## Search among crystals of space group P6_3mc for a given elastic constant C13

Among 8 crystals of space group P6_3mc, one is sought whose elastic constant C13 lies within 3 GPa of 102 GPa. Each candidate is calculated in turn with MACE-MPA-0+D3(BJ) in MACE 0.3.16.

The mean nearest-neighbour distance of each candidate is known from earlier calculations and is listed below.

| candidate | mean nearest-neighbour distance (Å) |
|---|---|
| TiSiC2 | 1.91 |
| WSeS | 2.45 |
| GaSe | 2.45 |
| ZnHgSe2 | 2.51 |
| GaTe | 2.55 |
| NbAlC2 | 2.02 |
| MoSeS | 2.45 |
| MgZnSe2 | 2.49 |

Earlier results for crystals of space group P6_3mc show that those with a larger mean nearest-neighbour distance mostly have a lower elastic constant C13. This guides the choice of candidates. The first candidate is MoSeS, and its elastic constant C13 comes out at 18 GPa. Below target. Next: TiSiC2, smaller mean nearest-neighbour distance (1.91 Å). Result: 108 GPa. A straight line through the last two results puts the target at a mean nearest-neighbour distance of about 1.95 Å. Of the remaining candidates, NbAlC2 (2.02 Å) comes nearest, and it gives 101 GPa. The search stops at NbAlC2, whose result of 101 GPa meets the target. Total: three runs.